We search 8 crystals with the fluorite structure for a longitudinal speed of sound of 4.25 km/s, allowing 0.10 km/s. One candidate at a time is calculated with PBEsol in VASP.

Previous calculations supply the volume per atom for all candidates. They are collected in the following table.

\begin{tabular}{lr}
\hline
candidate & volume per atom (Å³) \\
\hline
CuSn2 & 21.78 \\
HfO2 & 10.54 \\
SrI2 & 41.21 \\
CoGe2 & 14.53 \\
CoRh2 & 14.46 \\
PbCl2 & 27.64 \\
SrH2 & 16.25 \\
VH2 & 6.02 \\
\hline
\end{tabular}

Earlier results for crystals with the fluorite structure show that those with a larger volume per atom mostly have a lower longitudinal speed of sound. This guides the choice of the next candidate.

The calculation for VH2, the first candidate, gives 8.12 km/s.

The result is too high. With a larger volume per atom of 21.78 Å³, CuSn2 is next and gives 3.43 km/s.

A straight line through the last two results puts the target at a volume per atom of about 19.02 Å³. Of the remaining candidates, SrH2 comes nearest, at 16.25 Å³, and gives 4.86 km/s.

The search ends without a match. From the results so far and the rule that guided the search, the wanted crystal should have a volume per atom between 16.25 Å³ and 21.78 Å³. None of the untried candidates falls in that range. The closest result is that of SrH2, with 4.86 km/s.